# The work function of films with (001) faces that contain arsenic and the choice of a candidate

Among 11 films with (001) faces that contain arsenic, a crystal is sought whose work function is 4.08 eV, within 0.05 eV. Each candidate is calculated in turn with PBEsol, using GPAW.

The table below lists the mean nearest-neighbour distance for each candidate, taken from earlier calculations.

```
candidate        crystal structure                     film  mean nearest-neighbour distance (Å)
TaAs2(001)                    C2/m                   13.5 Å                                 2.57
YAs(001)                         –   12 Å, Y at the surface                                 2.84
Y2Al3As2(001)                 C2/m                   21.0 Å                                 2.73
BaPtAs(001)                  P2_13                   13.4 Å                                 2.69
YScAs2(001)                      –  12 Å, Sc at the surface                                 2.74
MnAs(001)                     Pnma                    6.0 Å                                 2.38
PtAs2(001)                    C2/m                   22.1 Å                                 2.51
BaNi2As2(001)                 C2/m                   11.7 Å                                 2.48
CoAs2(001)                  P2_1/c                    8.0 Å                                 2.26
RhAs2(001)                  P2_1/c                   11.2 Å                                 2.39
Ti4ZnAs4Se(001)             I4/mmm                    5.1 Å                                 2.51
```

Among films with (001) faces that contain arsenic, a larger mean nearest-neighbour distance has in earlier results mostly gone with a smaller work function. The search makes use of this.

The calculation for CoAs2(001), the first candidate, gives a work function of 4.97 eV. The value lies above the target. The next candidate has a larger mean nearest-neighbour distance: TaAs2(001), at 2.57 Å, which gives 5.02 eV. With TaAs2(001), the value moved the wrong way, despite the guide. The mean nearest-neighbour distance does not account for everything, and further candidates are calculated. Since the result is too high, YAs(001) is chosen next for its larger mean nearest-neighbour distance of 2.84 Å. The result is 4.05 eV. This lies within the tolerance of the target, and the crystal is the one looked for. The search ends after three runs.